Search over share of O replaced by Se for CaGe2O5 (P-1): the distance to the site's neighbours should come to 2.388 Å within 0.010 Å. Calculations: HSE06, the unnamed code. Only the settings 0, 3.33, 5 and 10 % are open for runs.

Starting at 5 %, the result is 2.351 Å.

Below target. To find the direction, a second run at 10 %: 2.381 Å. This meets the target within the tolerance, and no further runs are needed.